The question is which of 11 crystals that contain aluminium reaches a formation energy of −2.4906 eV/atom, within 0.1000 eV/atom. Each candidate is calculated in turn, with LDA in VASP. The candidates and their mean nearest-neighbour distance, as known from earlier calculations, are as follows.

```
candidate     structure  mean nearest-neighbour distance (Å)
Al5Pt            I4/mcm                               2.5849
Al3GaS6              R3                               2.3559
ScAlInN3           P3m1                               2.1547
Al2AsN           Pmn2_1                               2.0223
LaScTiAlO6           R3                               1.9722
AlIn6Sb7          I-4m2                               2.7687
AlGaIn2SbAs3       Pmm2                               2.5208
TaNbAl2Se8         C2/m                               2.4945
AlIn4BBi4P2        C222                               2.5121
Al5GaN6          P4/mmm                               2.0043
Al3SbAsP           Imm2                               2.4535
```

Among crystals that contain aluminium, a larger mean nearest-neighbour distance mostly goes with a higher formation energy, according to earlier results. We use this to choose the next candidate.

Start with Al3GaS6. The run gives −1.0813 eV/atom. Too high. So the next candidate has a smaller mean nearest-neighbour distance. This is Al5GaN6, at 2.0043 Å. Result: −1.4212 eV/atom. Above the target. Next candidate: LaScTiAlO6, with a smaller mean nearest-neighbour distance of 1.9722 Å. Result: −3.5512 eV/atom. Status after three runs: no crystal found. The wanted mean nearest-neighbour distance lies between 1.9722 Å and 2.0043 Å, according to the data and the search rule. No candidate left to try has a mean nearest-neighbour distance in this window. The closest result came from LaScTiAlO6 (−3.5512 eV/atom).